## Selection from crystals that contain cadmium by band gap

Which of 9 crystals that contain cadmium has a band gap of 1.0 eV within 0.1 eV? To answer this, the band gap was calculated candidate by candidate using SCAN in VASP.

The formation energy of each candidate, taken from earlier calculations, is listed below.

\begin{tabular}{lrr}
\hline
candidate & structure & formation energy (eV/atom) \\
\hline
CdSe & wurtzite & -0.69 \\
Mg2CdAg & Heusler & -0.23 \\
MgCd3O4 & Amm2 & -1.58 \\
Cd4SeS3 & P3m1 & -0.75 \\
CsCdF3 & cubic perovskite & -2.72 \\
CdSiAs2 & I-42d & -0.17 \\
Cd3SeS2 & I-4m2 & -0.74 \\
Mg3Cd5Si4 & P-43m & 0.05 \\
KCdCO3F & P-6m2 & -1.94 \\
\hline
\end{tabular}

Among crystals that contain cadmium, a higher formation energy has mostly gone with a smaller band gap in earlier results, and the selection was made accordingly.

The search starts with Cd4SeS3, which gives 1.2 eV. Too high. Moving to a higher formation energy, the next candidate is CdSe (-0.69 eV/atom), which yields 1.0 eV. With this result within the tolerance, the search is complete. It required two runs.